Which of these 10 films with (100) faces reaches an ionisation energy of 4.65 eV, to within 0.08 eV? Candidates were calculated one by one, LDA in CP2K.

Known band gaps from earlier calculations, per candidate:

```
candidate       crystal structure                     film  band gap (eV)
Si2Ge2SnC(100)               Imm2                    3.8 Å           0.88
RbPC2N2(100)                    –    9 Å, P at the surface           2.88
RbC2N3(100)                     –    9 Å, N at the surface           4.34
LaAlO3(100)                I4/mcm                    5.4 Å           3.73
B3AsN2(100)                  Imm2                    8.6 Å           1.48
In3SbAsP(100)                Imm2                    8.6 Å           0.61
MgGe3SnO8(100)                  –  10 Å, Sn at the surface           3.40
SiGe5(100)                  I-4m2          6.0 Å, H-capped           1.49
GaInSeS(100)               Pmn2_1                    7.7 Å           1.11
GeSn(100)                    Pmma          6.5 Å, H-capped           1.08
```

The choice is guided by earlier results for films with (100) faces, where a larger band gap mostly came with a higher ionisation energy. The first run, for GeSn(100), gives 4.42 eV. Too low, so next a crystal with a larger band gap: B3AsN2(100) (1.48 eV), which gives 5.91 eV. From a straight-line estimate the target should lie at a band gap of about 1.14 eV. Next is GaInSeS(100) (1.11 eV), giving 5.81 eV. Nothing found. Going by the data collected and the rule the search follows, the window for band gap is 1.08 eV to 1.11 eV, and no remaining candidate sits inside it. The nearest value came from GeSn(100): 4.42 eV.